Searching among crystals of space group C2/m for a given volume per atom

I wanted to find out which of 10 crystals of space group C2/m had a volume per atom of 13.827 Å³, within 0.800 Å³. The candidates were calculated one at a time with PBEsol in VASP 6.6.1. The mean atomic mass of each candidate was already known and is listed in the following table.

| candidate | mean atomic mass (u) |
|---|---|
| Li2YBiS4 | 55 |
| Ti3Mo5 | 78 |
| Rb2TeSe4 | 88 |
| Ga5InN6 | 46 |
| Si2C3 | 18 |
| Sr2TaRuO6 | 55 |
| Cu2Ag2TeO6 | 51 |
| HfNb3O8 | 49 |
| YCO | 39 |
| Rb12IBr10Cl | 83 |

Among crystals of space group C2/m, a higher mean atomic mass had mostly come with a larger volume per atom in earlier results, so this trend was followed when picking candidates.

The first calculation was for Si2C3, and the result was 9.845 Å³. The value was too low. The next candidate therefore had a higher mean atomic mass: YCO, with 39 u, which gave 13.841 Å³. This identified the crystal that had been sought, so no more candidates were checked.